Calculations with PET-MAD-S 1.6 in UPET are used to find the biaxial strain in the (010) plane that brings the mean nearest-neighbour distance of HfMo2N3 (C2/m) to 2.2058 Å, within 0.0010 Å. Calculations can be done at 0, +0.8, +1.6 and +2.4 % and at no other setting.

The search begins at 0 %, with a result of 2.1884 Å. It is known that stretching a crystal usually moves its atoms apart. With the current value too low, the search continues at +0.8 %, which yields 2.1968 Å.

A straight line through the last two runs reaches the target at about +1.66 %. The nearest setting available is +1.6 %, which gives 2.2053 Å. This is within the tolerance, and the search ends.

Every run described above is included in the table below, which keeps the order in which the runs were made.

```
strain (%)	mean nearest-neighbour distance (Å)
0	2.1884
0.8	2.1968
1.6	2.2053
```